Target: a Debye temperature of 222.6 K, within 10.0 K. Candidates: 12 crystals that contain gallium. Method: SevenNet-0 in SevenNet, one candidate per run. Candidates, with their mean atomic mass as already known:

| candidate | mean atomic mass (u) |
|---|---|
| Ga3InN4 (Pm-3m) | 47.50 |
| AlGaIn2O6 (Cm) | 42.23 |
| Ti2GaCo3 (P6_3/mmc) | 57.04 |
| HfZn3Ga3 (R-3m) | 83.40 |
| Ga5InAs6 (R3) | 76.08 |
| Nb6GaPb (Pm-3) | 104.29 |
| Ba3VGa3Si2O14 (P321) | 41.40 |
| Al4GaB3As8 (Cm) | 50.59 |
| MgGa2Te2Se2 (C2) | 82.41 |
| Al2GaInO6 (Pm) | 33.45 |
| Ga2GeS (I-42d) | 61.03 |
| GaInAsN (P3m1) | 68.37 |

For crystals that contain gallium, earlier results link a higher mean atomic mass to a lower Debye temperature in most cases. Candidates are chosen with this in mind.

For Ba3VGa3Si2O14, the first candidate, the Debye temperature is 399.9 K. The value is too high. The candidate Ga5InAs6 has a higher mean atomic mass, 76.08 u, and its result is 249.5 K. Linear estimate from the last two results: a mean atomic mass of about 82.28 u. The closest remaining candidate is MgGa2Te2Se2, at 82.41 u. Result: 170.7 K. No match was found in this search. Based on the computed values and the rule used to pick candidates, the crystal sought should have its mean atomic mass between 76.08 u and 82.41 u. The untried candidates all lie outside this range. Ga5InAs6 came closest, with 249.5 K.